To find out at which biaxial strain in the (001) plane the strain normal to the plane of AlGaS3 (Cc) equals −0.26 % to within 0.05 %, a series of PBEsol calculations was run in VASP. Only the settings -1.5, -0.75, +0.75 and +1.5 % were available for the runs.

The first run, at +1.5 %, gives −0.52 %.

It is known that a crystal that is stretched in a plane usually gets thinner across it. As the current value was too low, this pointed towards +0.75 %, and that run returned −0.26 %.

This is close enough to the target of −0.26 %, so the search ended after two runs.